This search goes through 17 crystals that contain tellurium to find a volume per atom of 16.227 Å³, within 1.000 Å³. One candidate is calculated at a time, using PBE in VASP 6.6.1.

The candidates and their known mean atomic masses are as follows.

| candidate | mean atomic mass (u) |
|---|---|
| ScInGeTe4 (Cccm) | 106 |
| Li2Fe3TeO8 (P6_3mc) | 31 |
| Hg4TeSe2S (P3m1) | 140 |
| Na8TeSeO10 (P1) | 28 |
| Ta2Te5 (I4/mmm) | 143 |
| Hg4TeSe2S (Pm) | 140 |
| Zn3Cd4Te7 (Imm2) | 110 |
| NbAu3Te2S2 (Cmm2) | 125 |
| PtTe (NiAs type) | 161 |
| BeCd2Hg2Te5 (R3m) | 127 |
| Na4MgTe2Br2 (I4/mmm) | 59 |
| Mg5Te3Se2 (R3m) | 66 |
| TeO2 (P4_12_12) | 53 |
| Cu4Te2SeS (P3m1) | 78 |
| CsLuTeSe (Pmm2) | 129 |
| AgSbTeSe (P3m1) | 109 |
| MnCdTe2 (P-3m1) | 106 |

Among crystals that contain tellurium, a higher mean atomic mass mostly goes with a larger volume per atom, according to earlier results. The search uses this as a guide.

First comes ScInGeTe4, with a volume per atom of 30.664 Å³. The value lies above the target, so the next candidate needs a lower mean atomic mass. Na4MgTe2Br2, with 59 u, gives 28.055 Å³. The result is above the target. A crystal with a lower mean atomic mass is next, Na8TeSeO10 at 28 u, and it gives 12.485 Å³. Joining the last two results by a straight line suggests a mean atomic mass of about 35 u. Li2Fe3TeO8, at 31 u, is the nearest remaining candidate and gives 10.844 Å³. Contrary to the rule of thumb, Li2Fe3TeO8 takes the value away from the target. So the mean atomic mass does not settle everything. The search proceeds. Since the value is too low, TeO2 is chosen next for its higher mean atomic mass, 53 u. It gives 15.740 Å³. That matches the target of 16.227 Å³, so this is the crystal sought. The search stops here.